Locating the share of Pd replaced by Au that yields the required density in Pd (fcc)

At which share of Pd replaced by Au does the density of Pd (fcc) come to 15.73 g/cm³, within 0.30 g/cm³? Calculations with rev-vdW-DF2, run in Quantum ESPRESSO, are used to find out. Results can only be obtained for 0, 25, 50, 75 and 100 %.

Starting at 75 %, the result is 17.19 g/cm³. Too high, but with only one point the direction is unclear. A second run at 100 % gives 18.65 g/cm³. A linear estimate from the last two runs puts the target at roughly 50 %. The closest setting available is 50 %, and it gives 15.55 g/cm³. The target is met at 50 %, where the value is 15.55 g/cm³. The search took three runs.